The task is to find, among 11 crystals that contain magnesium, one with an elastic constant C13 of 39 GPa (within 3 GPa). Candidates are calculated one by one using r2SCAN in the unnamed code. Here is the formation energy of each candidate, from earlier calculations.

```
candidate	formation energy (eV/atom)
Mg2Ni3N (R-3m)	0.18
MgTiO3 (R-3)	-3.24
MgHgS2 (P4/mmm)	-0.83
MgSiO3 (R3c)	-2.85
MgZnO2 (P3m1)	-2.25
MgSiO3 (R-3)	-2.96
MgGeN2 (P3m1)	-0.50
Mg3Sb2 (P-3m1)	-0.49
MgCd3Se2S2 (P3m1)	-0.99
KMgBi (P4/nmm)	-0.63
MgCd5Se3S3 (P3m1)	-0.91
```

We can use a trend seen before in crystals that contain magnesium: a higher formation energy mostly comes with a lower elastic constant C13. It points to the next candidate.

The search opens with KMgBi, whose elastic constant C13 is 12 GPa. Since the result is too low, we turn to MgCd3Se2S2, which has a lower formation energy (-0.99 eV/atom). It gives 39 GPa. Found it after two runs. The search ends.